# Comparing crystals of three elements against a target bulk modulus

Among 15 crystals of three elements, we look for one with a bulk modulus of 114.5 GPa, within 8.0 GPa, calculating each candidate separately with PET-OMAD-S in UPET 0.3.1. Earlier calculations give the volume per atom for every candidate, as shown in the table.

```
candidate  structure  volume per atom (Å³)
Zr4Pt7Ge6      Im-3m                16.516
GaCu6Pb         Pmm2                13.448
Sn4As3P        Pm-3m                22.704
WMoSi4          Cmmm                13.324
K2TiAs2         Ibam                30.685
TiTaRu2      Heusler                14.841
ZrCu2Bi2       P-3m1                22.605
Ba2GeSn5        Amm2                29.738
Si4GeSn         Imm2                22.542
GaInSb2         R-3m                25.224
NbWO5         Pmc2_1                16.482
TiZnAg2      Heusler                15.689
TaVN2           P321                10.274
YAgSn          P-62m                22.673
K4PbTe3       I4/mcm                35.423
```

Within crystals of three elements, those with a larger volume per atom have mostly shown a lower bulk modulus in earlier results, and this guides the search.

First in line is GaInSb2, with a calculated value of 54.6 GPa.

The value falls short of the target, so the next choice is Si4GeSn, whose volume per atom is smaller at 22.542 Å³. Its result is 72.8 GPa.

Next comes NbWO5, whose volume per atom of 16.482 Å³ is closest to the linear estimate of 16.397 Å³. Its result is 26.0 GPa.

Against expectation, NbWO5 gives a value further from the target, so the volume per atom is only part of the picture. The search continues. To bring the value up, the search moves to a smaller volume per atom. With 13.324 Å³, WMoSi4 is chosen, and it gives 209.3 GPa.

A linear estimate from the last two results places the target near a volume per atom of 14.957 Å³. The closest remaining candidate is TiTaRu2 (14.841 Å³), which yields 231.4 GPa.

The result for TiTaRu2 moved away from the target, against the rule of thumb, so the volume per atom does not account for everything. The search goes on. To bring the value down, the search moves to a larger volume per atom. With 15.689 Å³, TiZnAg2 is chosen, and it gives 118.4 GPa.

This crystal meets the target within the tolerance, which ends the search after six runs.